For AlCo (CsCl type), the mean nearest-neighbour distance is to reach 2.4524 Å, within 0.0010 Å. The biaxial strain in the (001) plane needed for this is found with PBEsol calculations in the unnamed code. The calculations cover only the settings -1.6, -0.8, 0, +0.8 and +1.6 %.

The first run, at 0 %, gives 2.4445 Å. The result so far is too low. Since stretching a crystal usually moves its atoms apart, the next setting is +1.6 %. It gives 2.4610 Å. A straight line through the last two points crosses the target at about +0.77 %. The run at +0.8 %, the nearest setting, gives 2.4524 Å. The result is close enough to the target. The search took three runs.

For reference, the runs are listed below in the order in which they were made.

```json
[
  {"strain (%)": 0, "mean nearest-neighbour distance (Å)": 2.4445},
  {"strain (%)": 1.6, "mean nearest-neighbour distance (Å)": 2.4610},
  {"strain (%)": 0.8, "mean nearest-neighbour distance (Å)": 2.4524}
]
```